Calculations with r2SCAN in VASP search 13 films that contain phosphorus for an ionisation energy of 5.528 eV, within 0.040 eV. One candidate is calculated at a time.

The following table shows the mean nearest-neighbour distance for each candidate, taken from earlier calculations.

| candidate | crystal structure | film | mean nearest-neighbour distance (Å) |
|---|---|---|---|
| AlIn2P3(010) | Cc | 3.5 Å | 2.3860 |
| In3SbAsP(010) | Imm2 | 6.6 Å | 2.6355 |
| Ga2SbP(11-20) | P3m1 | 8.1 Å | 2.4054 |
| Ga3InAs2P2(010) | Cm | 10.0 Å | 2.3889 |
| In5As4P(11-20) | R3m | 6.4 Å | 2.6042 |
| In4AsP3(010) | Cm | 10.5 Å | 2.5426 |
| Al2PN(100) | P-4m2 | 12.4 Å | 2.0391 |
| Ga3In2As4P(11-20) | R3m | 4.1 Å | 2.4108 |
| Al2GaInSb2P2(010) | Cm | 4.1 Å | 2.4016 |
| In4CdP4Se(11-20) | R3m | 6.3 Å | 2.5267 |
| Ga2PN(11-20) | R3m | 3.5 Å | 1.9608 |
| AlP(11-20) | wurtzite | 15.4 Å | 2.3403 |
| Al2GaAsP2(11-20) | P3m1 | 5.9 Å | 2.3526 |

Among films that contain phosphorus, a larger mean nearest-neighbour distance mostly goes with a lower ionisation energy, according to earlier results. The search made use of this. The first candidate is AlP(11-20). Its ionisation energy is 5.942 eV. This exceeds the target. In5As4P(11-20) is chosen next, since its mean nearest-neighbour distance of 2.6042 Å is larger. The result is 5.190 eV. A linear estimate from the last two results gives a mean nearest-neighbour distance of about 2.4856 Å. The closest remaining crystal is In4CdP4Se(11-20), at 2.5267 Å. Its result is 5.467 eV. This is too low. A crystal with a smaller mean nearest-neighbour distance is next. This is Ga3In2As4P(11-20), with a mean nearest-neighbour distance of 2.4108 Å. It gives 5.493 eV. This crystal is therefore the one sought.